Of 11 single layers, the aim was to identify one with a work function of 7.239 eV, to within 0.030 eV. The work function was obtained with vdW-DF-cx in SIESTA, candidate by candidate. The table below lists the mean nearest-neighbour distance of the candidates, as obtained in earlier calculations.

```
candidate  mean nearest-neighbour distance (Å)
ZrMo2S6                                 2.4487
NiCuBr4                                 2.5344
ZrTeSe                                  2.7594
CoCl2                                   2.4119
VPt2Se6                                 2.5390
CoSBr                                   2.2864
Nb2PdS6                                 2.4132
TaWS4                                   2.4326
Mn2FeO6                                 1.8918
CoNiBr4                                 2.5410
In2Te3                                  2.9463
```

In selecting candidates, I relied on the trend found earlier for single layers: those with a larger mean nearest-neighbour distance mostly showed a smaller work function. The calculation for NiCuBr4, the first candidate, gave 6.070 eV. As the result lay below the target, Mn2FeO6 was taken next for its smaller mean nearest-neighbour distance of 1.8918 Å, and it gave 7.257 eV. It was thus the crystal the search had aimed at, and no further candidates were examined.